The target was a band gap of 0.91 eV, within 0.04 eV, among 8 crystals of space group Pm. Each candidate was calculated separately with TPSS in VASP 6.6.1. The geometries used here came from an earlier relaxation with r2SCAN+D3(BJ). The candidates and their known values of mean atomic mass were as follows.

```
candidate   mean atomic mass (u)
MgSn5O6                       59
TaWSe3S                      106
Zr4Se7S                       79
Sn2SeS3                       69
ReMo3Se4S4                    77
Ge4Se7S                       73
NbPtTe2Se2                   117
Sn4Se7S                       88
```

Since earlier results for crystals of space group Pm had mostly paired a higher mean atomic mass with a smaller band gap, this relation was used to pick the next candidate.

The search started with Sn4Se7S, for which the result was 0.76 eV. This was too low, so a crystal with a lower mean atomic mass came next: Zr4Se7S, with 79 u. It gave 0.39 eV. Against the rule of thumb, the result for Zr4Se7S lay further from the target than before. The mean atomic mass thus did not account for everything, and the search proceeded. A result that low called for a lower mean atomic mass. The next candidate, MgSn5O6, with a mean atomic mass of 59 u, gave 0.93 eV. This crystal met the tolerance, and the search stopped after three runs.